Which of the crystals that contain selenium has the wanted elastic constant C11

One candidate at a time, PET-OMat-S calculations in UPET 0.3.1 give the elastic constant C11 of 13 crystals that contain selenium until one reaches 82 GPa, within 3 GPa. For each candidate, earlier calculations have already given the volume per atom:

| candidate | structure | volume per atom (Å³) |
|---|---|---|
| MnFePb4Te2Se4 | P3m1 | 27.53 |
| V2Se8I | I422 | 27.35 |
| MgGeSeS | R3m | 20.78 |
| ZnSe | wurtzite | 23.65 |
| RbLiSe | P4/nmm | 27.24 |
| Zn5Se2S3 | I-4m2 | 21.52 |
| MgZn4Te2Se3 | R3m | 26.71 |
| ZnCd3Se4 | P-43m | 28.23 |
| Zn4BeSe5 | I-4m2 | 22.30 |
| TiSn3Se4S4 | R3m | 25.15 |
| Mg2Cd2TeSe3 | R3m | 30.13 |
| Mg2ZnCdSe4 | P3m1 | 26.85 |
| Cu3AsSe4 | P-43m | 22.11 |

Earlier results for crystals that contain selenium show that a larger volume per atom mostly goes with a lower elastic constant C11. This guides the choice.

1. A first run on RbLiSe returns an elastic constant C11 of 41 GPa.
2. The last result is below the target, so the search moves to a smaller volume per atom. Cu3AsSe4, with 22.11 Å³, gives 80 GPa.

That matches 82 GPa within the tolerance, so this is the crystal.